### Finding the pressure that gives Ti3V2CN4 (R3m) a chosen mean nearest-neighbour distance

My aim was to find the pressure for which the mean nearest-neighbour distance of Ti3V2CN4 (R3m) comes to 2.0803 Å with an accuracy of 0.0010 Å. I did this with SevenNet-l3i5 in SevenNet. Runs were possible only at 0, 3, 6, 9 and 12 GPa, so I had to choose from these values.

My first run, at 0 GPa, gave 2.0870 Å.

The value so far was too high. Since pressure usually brings the atoms closer together, I moved to 3 GPa, which gave 2.0807 Å.

Because this result is within the tolerance of the target, I did not need any further runs.